We looked for the strain along [001] under uniaxial stress that brings the mean nearest-neighbour distance of MgCu4Sn (F-43m) to 2.6213 Å (tolerance 0.0010 Å), calculating with MACE-MPA-0 in MACE 0.3.16. The settings open to us are limited to -2.25, -1.5, -0.75 and 0 %.

The first run, at 0 %, gives 2.6481 Å. At this stage the value is too high. Given that stretching a crystal usually moves its atoms apart, the next setting is -0.75 %, at 2.6393 Å.

Drawing a straight line through the last two results suggests about -2.28 %. The nearest setting we can use is -2.25 %, giving 2.6220 Å. That falls within the tolerance, which ends the search after three runs.